For CsF (rock salt), the density is to be brought to 4.0 g/cm³, within 0.1 g/cm³, by choice of share of F replaced by H. Each run is a calculation with PBEsol in VASP 6.6.1. Admissible settings: 0, 25, 50, 75 and 100 %. No intermediate values can be computed.

At 100 %, the first run yields 3.6 g/cm³. The first run lies at a limit of the range, and its result is too low. Only one direction is left. The run at 50 % gives 4.3 g/cm³. From the last two runs, a straight line puts the target near 71 %. Taking the closest setting, 75 %, gives 4.0 g/cm³. The result lies within the tolerance, and the search stops here, after three runs.

The table below collects every run described so far, in the sequence in which they were performed.

```
share replaced (%)  density (g/cm³)
100                             3.6
50                              4.3
75                              4.0
```